A volume per atom of 10.21 Å³, within 0.50 Å³, is sought among 10 crystals of two elements. Candidates are calculated one after another with PBEsol+D3(BJ) in VASP 6.6.1.

The mean atomic mass is already available for each candidate. It is shown in the table.

| candidate | structure | mean atomic mass (u) |
|---|---|---|
| MgS | wurtzite | 28.2 |
| TaTe | CsCl type | 154.3 |
| TiC | rock salt | 29.9 |
| LiF | rock salt | 13.0 |
| PbS | Cmcm | 119.6 |
| Cu2O | Pn-3m | 47.7 |
| HfRu3 | Cu3Au type | 120.4 |
| LuH2 | fluorite | 59.0 |
| In2Au | antifluorite | 142.2 |
| WGe | rock salt | 128.2 |

For crystals of two elements, earlier results link a higher mean atomic mass with a larger volume per atom in most cases. The choice of the next candidate followed this rule.

1. The first calculation, for In2Au, gives 22.41 Å³.
2. The result is too high. The next crystal, TiC, has a lower mean atomic mass of 29.9 u. It yields 9.65 Å³.
3. The result is below the target. So the next candidate has a higher mean atomic mass: LuH2, at 59.0 u. It gives 9.89 Å³.

The crystal meets the condition. The search took three runs.